Here's the question. At what thickness of a film with (110) faces does the mean nearest-neighbour distance of GeN2 (Pa-3) reach 1.5589 Å, within 0.0020 Å? We answer it with PET-OMat-S calculations in UPET 0.3.1. The choices are 5, 6.6, 8.3 and 9.9 Å. Those are the only settings we can run.

First run: 8.3 Å. Result: 1.5938 Å. We're above the target. Which way to move? One run can't say. So we try 6.6 Å, and get 1.5801 Å. We're closer, but not there yet. Keep going, to 5 Å. That gives 1.5595 Å. That is inside the tolerance. We end the search after three runs.